We want the volume per atom of Ga5InAs3P3 (Pm) to come to 22.97 Å³, give or take 0.02 Å³, and we look for the strain along [100] under uniaxial stress that does this. Each run is a GFN1-xTB calculation in tblite. We can only run the calculation at the following settings: -4.5, -3, -1.5 and 0 %.

The first run, at -1.5 %, gives 23.29 Å³. The current value is too high, and since stretching a crystal usually gives it more volume, we choose -4.5 % for the next run. It yields 22.96 Å³. This meets the target: at -4.5 % the result is 22.96 Å³, within range of 22.97 Å³, after two runs. To hit 22.97 Å³ exactly, interpolation between the runs suggests about -4.41 %.